# Setting the density of Ge3N4 (I-43d) through the biaxial strain in the (111) plane

This workflow searches for the biaxial strain in the (111) plane that brings the density of Ge3N4 (I-43d) to 5.83 g/cm³ (tolerance 0.01 g/cm³). Each run is a PET-OMAD-S calculation in UPET 0.3.1. The workflow supports runs at the following settings only: -1.5, -0.75, 0, +0.75 and +1.5 %.

A first calculation at 0 % returns 5.76 g/cm³. At this point the result is too low. It is known that stretching a crystal usually lowers its density, so the search moves to -0.75 %, obtaining 5.83 g/cm³. The result is close enough to 5.83 g/cm³, and the search stops here after two runs.